We have 11 crystals of space group Cm. We want one with a formation energy of −1.58 eV/atom, give or take 0.06 eV/atom. Each candidate is calculated separately with PBE in VASP. Earlier calculations give the volume per atom of each candidate. The table below lists these values.

```
candidate     volume per atom (Å³)
ZrTaNbN3                      11.2
Ge2BiSb3Te8                   31.2
HfTi5CN5                      10.1
YSc2Al3N6                     11.1
Al2In4As3P3                   25.9
Pt2Sn2SeS7                    23.4
KNaAg2Se2                     27.6
TaNb2AlCo8                    12.3
ScAl2GaSiO8                   10.7
BiAsSe4                       28.1
Al2Ga3Sb3AsP                  26.7
```

The volume per atom is a good guide here. For crystals of space group Cm, earlier results show that a larger volume per atom mostly means a higher formation energy. We choose candidates with this in mind. The search starts at KNaAg2Se2. There the formation energy is −0.63 eV/atom. The target is lower than this. We move to a crystal with a smaller volume per atom. That is Pt2Sn2SeS7, at 23.4 Å³. The result is −0.38 eV/atom. The result for Pt2Sn2SeS7 is a surprise. It lies further from the target, although the volume per atom suggested otherwise. The volume per atom is not the only factor. The search continues. Since the value is above the target, a crystal with a smaller volume per atom is chosen next. This is YSc2Al3N6 (11.1 Å³), which gives −1.33 eV/atom. The value lies above the target. The next candidate should have a smaller volume per atom. HfTi5CN5 has 10.1 Å³, and it gives −1.61 eV/atom. Here we have found the crystal we were looking for. No more candidates need checking.